### Searching among crystals that contain cadmium for a wanted maximum zone-centre phonon frequency without LO shift

Using PBE in VASP, we calculate the maximum zone-centre phonon frequency without LO shift of one candidate at a time, looking among 12 crystals that contain cadmium for one that gives 493.32 cm⁻¹ within 40.00 cm⁻¹.

From earlier calculations, we already know the volume per atom of each candidate. They are listed here.

| candidate | volume per atom (Å³) |
|---|---|
| RbScCdN2 (P-4m2) | 21.840 |
| CdSiN2 (R3m) | 12.547 |
| Li2LaCd (Heusler) | 23.393 |
| ZrCdN2 (R-3m) | 13.149 |
| Cd2Bi (P6/mmm) | 26.987 |
| TaCd2BiO6 (R-3) | 14.206 |
| Zn2Cd2HgS5 (R3m) | 23.812 |
| ZnCd4O5 (I4/mmm) | 13.077 |
| ZnCdHgTe3 (Cm) | 34.032 |
| CdC6 (P6/mmm) | 18.867 |
| Cd2AsI (P3m1) | 35.992 |
| Mg2Cd2TeSe3 (Cm) | 29.936 |

When we look at earlier results for crystals that contain cadmium, a larger volume per atom tends to go with a lower maximum zone-centre phonon frequency without LO shift. That gives us a sensible way to choose. Starting with Li2LaCd, we get a maximum zone-centre phonon frequency without LO shift of 279.42 cm⁻¹. The result is below the target. Following the rule of thumb, we move to a smaller volume per atom and choose CdC6 (18.867 Å³), which gives 1493.25 cm⁻¹. A linear estimate from the last two results suggests a volume per atom of about 22.595 Å³. Among the crystals still left, RbScCdN2 is nearest, at 21.840 Å³. Its result is 498.16 cm⁻¹. This is within the tolerance of the target, so this crystal is the one we were looking for.